For Na3ClO (Pm-3m), we seek the biaxial strain in the (111) plane at which the in-plane stress comes to 1.289 GPa within 0.100 GPa, using PBEsol calculations in VASP 6.6.1. Calculations are available only at -2, -1, +1 and +2 %, so the answer must be chosen from these settings.

The search begins at -1 % with a value of -0.701 GPa. It is known that more stretching needs more tensile stress. The present value is too low, so the search moves to +2 % and obtains 1.296 GPa. The target of 1.289 GPa is thereby reached within the tolerance, after two runs in total.